This search sought the biaxial strain in the (001) plane giving Ga3InAs4 (Amm2) a volume per atom of 24.76 Å³, within 0.05 Å³. All runs used PBEsol with VASP. Runs were possible only at 0, +1.5, +3 and +4.5 %.

At 0 %, the first run gave 24.07 Å³. The value so far was too low. Since stretching a crystal usually gives it more volume, the next run used +1.5 %, which gave 24.42 Å³.

A straight line through the two latest runs gave about +3.0 % for the target, so the next run was at +3 %, the closest available. It gave 24.76 Å³. As this lay within the tolerance, the search stopped here, having used three runs.